**Formation energy as a selection criterion for crystals of space group P2/m**

The aim is to identify which of 13 crystals of space group P2/m has a formation energy of −3.303 eV/atom, within 0.080 eV/atom. The formation energy is calculated for one candidate at a time, using r2SCAN in VASP. For all candidates, the mean nearest-neighbour distance has already been calculated. The values are collected below.

```
candidate  mean nearest-neighbour distance (Å)
Al3Cu2Ag                                  2.61
Al3Ni2Ag                                  2.47
Hg6Te5Se                                  2.82
Y3Sc2BN6                                  2.15
Hf3WO8                                    2.05
Ga3SbAs2                                  2.69
ZrHfTi6N8                                 2.15
Mg3Al5                                    2.89
ScGa2InN4                                 2.16
In3SbAs2                                  2.86
Al3SbAs2                                  2.67
CuAu3Sb4                                  2.75
Y6ScAlN8                                  2.35
```

For crystals of space group P2/m, previous results indicate that the formation energy is mostly higher where the mean nearest-neighbour distance is larger. The next candidate is chosen on this basis. Y3Sc2BN6 is taken as the first candidate. The calculated formation energy is −1.255 eV/atom. This is too high, so a crystal with a smaller mean nearest-neighbour distance is chosen next: Hf3WO8, with a mean nearest-neighbour distance of 2.05 Å. It gives −3.309 eV/atom. The value agrees with the target of −3.303 eV/atom within the tolerance, so this crystal is the one being looked for.